Using PBEsol in VASP 6.6.1, we looked for the biaxial strain in the (001) plane at which the strain normal to the plane of Mg2Zn5O7 (Cm) equals 1.264 % to within 0.200 %. The calculations can only be carried out at -2.4, -1.2, +1.2 and +2.4 %, so the answer has to come from among these settings.

Starting from +1.2 %, the result is −1.069 %. Our current value is too low. Physics points the way here: a crystal that is stretched in a plane usually gets thinner across it. Following that, we moved to −2.4 % and obtained 2.341 %. A linear estimate based on the last two runs suggests about −1.3 %, so the next run is at −1.2 %, which comes out at 1.137 %. This meets the tolerance, and the search is finished.